At which pressure does the volume per atom of LaAlO3 (R-3c) come to 10.50 Å³, within 0.09 Å³? To answer this, r2SCAN calculations are run in the unnamed code at several settings. No run can be made at settings other than -2, -1, 0, 1.8, 4.2, 9, 30, 45 and 60 GPa.

The search starts at 0 GPa, where the result is 10.91 Å³. The next setting follows from the fact that pressure lowers the volume per atom. Since the value so far is too high, the run is made at 30 GPa, and the result is 9.71 Å³.

The last two results define a straight line that reaches the target at about 10.3 GPa. Since the closest setting available is 9 GPa, the next run uses it and gives 10.47 Å³. This result is within the tolerance, so the search ends here.